**Finding a target shear modulus among crystals of three elements**

This search goes through 11 crystals of three elements to find a shear modulus of 171.20 GPa, within 3.00 GPa. We calculate the shear modulus with MACE-MPA-0 in MACE for one crystal at a time.

Earlier calculations give the volume per atom of each candidate, as the following table lists.

| candidate | structure | volume per atom (Å³) |
|---|---|---|
| TiAl2Mo | Pmmm | 15.50 |
| Hf6CO | P312 | 17.71 |
| Mg6CoNi2 | P2 | 17.31 |
| SnPb3S4 | Cmmm | 26.72 |
| Zr5SnN8 | R-3m | 13.81 |
| Co3Bi2Te2 | C2/m | 22.89 |
| Al4As3P | P-43m | 22.65 |
| AlNiCu | P3m1 | 12.43 |
| Ta2NbN3 | P-6m2 | 10.90 |
| Mn2Co3Pt3 | P-4m2 | 13.50 |
| ScIn2N3 | P-3m1 | 12.50 |

Earlier results for crystals of three elements guide the search. In these crystals, the shear modulus is mostly lower when the volume per atom is larger.

We begin with Zr5SnN8 and obtain 55.62 GPa. The result lies below the target. We therefore turn to Ta2NbN3, whose volume per atom of 10.90 Å³ is smaller, and obtain 171.37 GPa. This crystal is therefore the one the search looks for.